Search over pressure for a specified effective hole mass of Ga2InBN4 (P3m1)

Using r2SCAN in the unnamed code, runs on Ga2InBN4 (P3m1) are made at several values of pressure until the effective hole mass comes to 0.51 mₑ, within 0.01 mₑ. Only the settings 0, 4, 8 and 12 GPa were available for the calculations.

The first run, at 12 GPa, gave 0.59 mₑ. Because the first run was made at the extreme setting and its result was too high, the search can proceed in one direction only. The run at 8 GPa followed and gave 0.55 mₑ.

The last two results, joined by a straight line, indicate roughly 4.0 GPa. At 4 GPa, the closest setting, the result was 0.52 mₑ. This result falls within the accepted tolerance around the target of 0.51 mₑ. No further setting was tested.